Screening crystals of four elements for a wanted effective hole mass

Goal: among 11 crystals of four elements, find one whose effective hole mass is 0.4 mₑ, allowing 0.1 mₑ either way. We run mBJ in VASP for one candidate at a time. The crystal structures had been relaxed with PBEsol before these calculations.

Earlier calculations give the band gap for each candidate:

| candidate | structure | band gap (eV) |
|---|---|---|
| Y5ScTa2O14 | C2/m | 4.523 |
| NaTi2BiO6 | R3 | 3.313 |
| Sc2AlInN4 | I-4m2 | 2.239 |
| Mg2SiSnO6 | R3 | 5.369 |
| BaZrAl2O6 | P4/mmm | 2.487 |
| HfHgCO | P3m1 | 1.299 |
| NaLiNb2O6 | R3 | 3.879 |
| HfSnPb2O6 | P4/mmm | 3.681 |
| Zn2Cd3Se2S3 | R3m | 2.633 |
| SiGeSn2O8 | Pmmm | 2.894 |
| Al5SbAsP3 | Pm | 1.292 |

For crystals of four elements, earlier results suggest that the band gap and the effective hole mass tend to rise together: a larger band gap mostly means a larger effective hole mass. That guides which candidate to try.

We start with Sc2AlInN4, which gives 0.7 mₑ. Too high, so the next candidate should have a smaller band gap. We take HfHgCO (1.299 eV) and get 1.4 mₑ. For HfHgCO, the value went the wrong way despite the rule of thumb. Clearly the band gap does not tell the whole story, but we keep going. To bring the value down, we choose a crystal with a smaller band gap, namely Al5SbAsP3 (1.292 eV). The result is 0.4 mₑ. So this crystal matches within the tolerance, and the search stops here.